### Finding a suitable effective electron mass among crystals that contain cobalt

The aim is to find, among 10 crystals that contain cobalt, a crystal with an effective electron mass of 1.422 mₑ, allowing 0.050 mₑ. Calculations with PBEsol in Quantum ESPRESSO are done for one candidate after another.

The band gap of every candidate is already known from earlier calculations and is collected below.

| candidate | structure | band gap (eV) |
|---|---|---|
| Zr2CoAuSn2 | R3m | 0.8 |
| CaMgCo4S8 | F-43m | 0.7 |
| ZrCoP | half-Heusler | 1.3 |
| ZrCoSb | half-Heusler | 1.1 |
| TaCoSi | half-Heusler | 1.3 |
| CaCo2O4 | spinel | 1.0 |
| V4Co4Si3Ge | P-43m | 0.5 |
| VCoSi | half-Heusler | 0.5 |
| CaCo2S4 | spinel | 0.8 |
| HfCoBi | half-Heusler | 1.0 |

For crystals that contain cobalt, earlier results indicate that the effective electron mass is mostly larger where the band gap is larger. This relation helps in choosing which candidate to try.

1. The first candidate is Zr2CoAuSn2, and its effective electron mass comes out as 1.166 mₑ.
2. That falls short of the target, which points to a larger band gap. The next candidate is HfCoBi (1.0 eV), and it yields 1.466 mₑ.

This crystal is therefore the one being looked for, and the search stops.